Identification of a crystal with a specified minimum direct gap among crystals of space group P-43m

For 12 crystals of space group P-43m, the task is to find one whose minimum direct gap equals 2.6 eV within 0.1 eV, by calculating the minimum direct gap of single candidates in GPAW with PBE0@PBE. The geometries were taken from an earlier relaxation with PBEsol.

The mean atomic mass is known for all candidates, as shown in the table.

| candidate | mean atomic mass (u) |
|---|---|
| Na3CaYS4 | 36 |
| AlIn3N4 | 53 |
| Mg3PbSe4 | 74 |
| Mg3HgSe4 | 74 |
| Na3CaYSe4 | 57 |
| K4SnS4 | 45 |
| ZnCd3Se4 | 90 |
| GaIn3P4 | 67 |
| Zr3HfSe8 | 90 |
| Ag4SO | 80 |
| Na3CaYTe4 | 79 |
| Li4SO | 13 |

For crystals of space group P-43m, earlier results indicate that the minimum direct gap is mostly smaller where the mean atomic mass is higher. The candidates are chosen on this basis.

Li4SO was calculated first and yielded 4.7 eV.

Since the value was above the target, Na3CaYSe4 was tried next, with a higher mean atomic mass of 57 u. The result was 4.4 eV.

To bring the value down, the search moved to a higher mean atomic mass: ZnCd3Se4, with 90 u, gave 2.3 eV.

To bring the value up, the next pick had a lower mean atomic mass. It was Ag4SO, whose mean atomic mass was 80 u, and the result was 2.6 eV.

This crystal reproduces 2.6 eV within the tolerance and is therefore the one that was looked for.